In this exercise we look for the biaxial strain in the (001) plane at which NaInO (P4/mmm) has a mean nearest-neighbour distance of 2.2753 Å, within 0.0008 Å. The calculations are done with PBEsol in VASP. Only the settings -1, 0, +1 and +2 % are open to calculation, so the search proceeds over this list alone.

The first run, at 0 %, gives 2.2704 Å. So far the value is too low. Since stretching a crystal usually moves its atoms apart, the next setting should lie on the side that corrects this, and we therefore try +1 %, which gives 2.2757 Å. Since this is close enough to the target of 2.2753 Å, no further runs are needed. Interpolation between the calculated points puts the setting for exactly 2.2753 Å at roughly +0.92 %.